Which biaxial strain in the (001) plane gives CsGeI2Br (Pmmm) a strain normal to the plane of 0.835 %? The tolerance is 0.100 %. Runs with PBEsol in GPAW 26.7.0 settle this. Runs are available only at the following settings: -1.6, -0.8, +0.8 and +1.6 %.

At +1.6 % the result is −0.950 %.
The result up to now is too low. The relevant fact is that a crystal that is stretched in a plane usually gets thinner across it. This points toward +0.8 %. At +0.8 % the value is −0.487 %.
The last two runs define a straight line. It meets the target at about −1.48 %. At −1.6 %, the nearest setting, the value is 1.072 %.
The target lies between the results at −1.6 % and +0.8 %. The next run is at −0.8 %, between the two. It gives 0.521 %.
The settings −1.6 % and −0.8 % are neighbours among those available. The target of 0.835 % lies between their results. Neither result is within the tolerance. The closer of the two is −1.6 %, with 1.072 %. A straight line between the two results reaches the target at about −1.26 %.

All runs described above appear in the following table. They are given in the order of execution.

```json
[
  {"strain (%)": 1.6, "normal strain (%)": -0.950},
  {"strain (%)": 0.8, "normal strain (%)": -0.487},
  {"strain (%)": -1.6, "normal strain (%)": 1.072},
  {"strain (%)": -0.8, "normal strain (%)": 0.521}
]
```